Target: a volume per atom of 28.3 Å³ for Al2GaSb2As (P3m1), within 0.1 Å³, reached by adjusting the biaxial strain in the (11-20) plane. Method: PBE, in VASP 6.6.1. We can perform runs at -2, -1, 0, +1 and +2 %, but at no other settings.

The first run, at 0 %, gives 27.9 Å³. So far the result is too low. It is known that stretching a crystal usually gives it more volume. The search therefore continues with +1 %, and the calculation returns 28.3 Å³. This value satisfies the tolerance, so the protocol stops at this point.